How I found the shear strain between [100] and [001] for a chosen mean nearest-neighbour distance in Pt4Si3Ge (Cm)

I searched for the shear strain between [100] and [001] at which the mean nearest-neighbour distance of Pt4Si3Ge (Cm) comes to 2.4218 Å, with a tolerance of 0.0020 Å, running PBEsol in GPAW. The only settings I can do runs at are 0, +2.25, +4.5 and +6.75 %.

My first run was at 0 %, which gives 2.4332 Å. With the first run placed at one end of the range of settings and its result too high, all remaining candidates lie on a single side. Among them, +2.25 % comes next, and it gives 2.4327 Å. That moves toward the target but falls short, so I pushed on to +4.5 %. The result is 2.4271 Å. Fitting a straight line to the last two points puts the target near +6.6 %, so I ran the closest available setting, +6.75 %, and got 2.4181 Å. Between the neighbouring settings +4.5 % and +6.75 %, the result crosses 2.4218 Å, yet both miss the tolerance. The best I have is +6.75 %, at 2.4181 Å. If you draw a straight line between the two, it reaches 2.4218 Å at about +5.8 %.